**Band gap of Si2Ge (C2/c) as a function of biaxial strain in the (001) plane**

The aim was to find the biaxial strain in the (001) plane that brings the band gap of Si2Ge (C2/c) to 0.389 eV, within 0.006 eV. I calculated it with PBE in GPAW. My runs can be set up at -3.6, -2.4, -1.2 and 0 % and nowhere else.

The first run, at 0 %, gives 0.406 eV.

My first run used a setting at one end of the range, and its value came out too high. That leaves only the settings on one side, so I ran −1.2 % next. It gives 0.390 eV.

With this result the search is finished, after two runs in total.